We search 12 crystals of space group Cm for one with a Debye temperature of 266 K to within 20 K, computing each candidate in turn with MACE-MPA-0 in MACE.

For each candidate, the volume per atom is known from earlier calculations and is listed below.

| candidate | volume per atom (Å³) |
|---|---|
| Cd2Hg3Te3Se2 | 34.308 |
| AlGa7As7P | 23.322 |
| GaIn2As2P | 26.634 |
| TaNb3N4O4 | 14.059 |
| Ca5MgSe6 | 34.560 |
| Si2GeSnC | 18.433 |
| YSc2In3N6 | 12.841 |
| Ti5Mo2C3N4 | 9.870 |
| CdCu2SnSeS3 | 22.621 |
| Al4GaInN6 | 11.625 |
| GaIn2AsP2 | 25.605 |
| TaV2N3 | 9.543 |

Guided by earlier results for crystals of space group Cm, in which the Debye temperature is mostly lower where the volume per atom is larger, the search proceeds accordingly. The first candidate is Cd2Hg3Te3Se2, with a Debye temperature of 147 K. Since the value lies below the target, we choose GaIn2As2P, a crystal with a smaller volume per atom (26.634 Å³). It returns 255 K. With the target of 266 K met, this crystal is the one sought, found after two runs.